Screening crystals that contain gallium by shear modulus

The runs below search 9 crystals that contain gallium for one with a shear modulus of 113 GPa, within 1 GPa. Candidates are taken in turn, and each is calculated with SevenNet-l3i5+D3(BJ) in SevenNet 0.13.0. Earlier calculations supply the formation energy of the candidates, and the table below gathers these values.

| candidate | structure | formation energy (eV/atom) |
|---|---|---|
| GaIn3Se3S | P3m1 | -0.52 |
| BaGaBCl2O3 | P6_3/m | -2.26 |
| GaInSe2 | Pm | -0.51 |
| AlGaO3 | R32 | -2.50 |
| GaIn3Se4 | P3m1 | -0.48 |
| AlGa2InSb4 | Cm | -0.07 |
| Ga6TeSe5 | Cm | -0.51 |
| Li2Ga2SeS3 | C2 | -1.08 |
| Ga4TeSe3 | P3m1 | -0.48 |

The choice of candidates followed a trend seen in earlier results for crystals that contain gallium, where a higher formation energy mostly comes with a lower shear modulus. The search starts with GaInSe2, whose shear modulus comes out at 13 GPa. The result is too low. A crystal with a lower formation energy is chosen next, namely AlGaO3, with -2.50 eV/atom, and the calculation gives 113 GPa. This crystal is therefore the one the search was looking for, found after two runs.